### Locating a crystal of required mean nearest-neighbour distance among crystals that contain zinc

A crystal is sought among 11 crystals that contain zinc whose mean nearest-neighbour distance lies within 0.0300 Å of 1.8820 Å. The candidates are calculated in turn with PET-OMAD-S, run in UPET. For all candidates the mean atomic mass is known in advance:

| candidate | mean atomic mass (u) |
|---|---|
| ZnCo6GeC2 (P4/mmm) | 52 |
| HfZn3 (Cu3Au type) | 94 |
| Li4Mg3ZnAs4 (P-43m) | 39 |
| ZnPb2TeSe2 (Immm) | 128 |
| ZnCdSe2 (R-3m) | 84 |
| ZnAu2SiS4 (I-42m) | 77 |
| Ba2ZnWO6 (Fm-3m) | 62 |
| MgZnP2C2 (Pmm2) | 29 |
| ZnS (P6_222) | 49 |
| ZnAlGa (R-3m) | 54 |
| ZnCdTe2 (Pmn2_1) | 108 |

For crystals that contain zinc, earlier results indicate that a higher mean atomic mass mostly goes with a larger mean nearest-neighbour distance. The search uses this relation.

First, Ba2ZnWO6 is calculated, with a mean nearest-neighbour distance of 2.1359 Å.

A candidate with a lower mean atomic mass should bring the value down. The next one is Li4Mg3ZnAs4, whose mean atomic mass is 39 u, and it gives 2.6165 Å.

The result for Li4Mg3ZnAs4 does not follow the rule of thumb, since it is further from the target. The mean atomic mass is only part of the picture, and the search goes on. Since the value exceeds the target, we turn to a crystal with a lower mean atomic mass, MgZnP2C2 (29 u). Its result is 1.9026 Å.

Its result lies within the tolerance, so this is the crystal that was looked for.